This memo reports a search for the biaxial strain in the (0001) plane at which Co (hcp) has a volume per atom of 10.19 Å³, to within 0.03 Å³. All runs use PBEsol in VASP 6.6.1. Runs are available only at -2, -1, 0, +1 and +2 %.

At 0 %, the starting point, the result is 10.33 Å³. Current result: too high. It is known that stretching a crystal usually gives it more volume. That points to −2 %, which gives 10.04 Å³.

On a linear estimate the target lies at about −1.0 %. Running at the nearest available setting, −1 %, yields 10.18 Å³. That is within tolerance of the target, so the search stops here.